## Search for a chosen entropy at 298 K among crystals that contain nitrogen

Which of 14 crystals that contain nitrogen has an entropy at 298 K of 14.33 J/(K·mol of atoms), within 1.00 J/(K·mol of atoms)? The entropy at 298 K is calculated for one candidate at a time, with PBEsol in VASP 6.6.1.

The table lists the candidates with their known mean atomic mass.

```
candidate,structure,mean atomic mass (u)
In3P2N,P3m1,70
YScN2,P3m1,40
MgCN2,R-3m,16
Si2N2O,Cmc2_1,20
LuN,rock salt,94
Lu3InN,Pm-3m,131
Sc2InN3,I4/mmm,41
In2PN,P3m1,69
B3PN2,Imm2,15
GaBN2,P-4m2,27
AlB5N6,P31m,14
Ti2TaC2N,P-3m1,52
HfN,rock salt,96
GaAlN2,P3m1,31
```

For crystals that contain nitrogen, earlier results link a higher mean atomic mass with a higher entropy at 298 K in most cases. The choice of the next candidate followed this rule.

The search begins with Ti2TaC2N, which gives 15.85 J/(K·mol of atoms). This exceeds the target. Sc2InN3 is chosen next, since its mean atomic mass of 41 u is lower. The result is 18.61 J/(K·mol of atoms). Contrary to the rule of thumb, Sc2InN3 gives a result further from the target. The mean atomic mass does not account for everything. The search continues. Since the value is too high, we look for a lower mean atomic mass. GaBN2 has 27 u, and its result is 9.98 J/(K·mol of atoms). A straight line through the last two results puts the target at a mean atomic mass of about 34 u. Of the remaining candidates, GaAlN2 comes nearest, with 31 u. It gives 13.49 J/(K·mol of atoms). The crystal meets the condition. The search took four runs.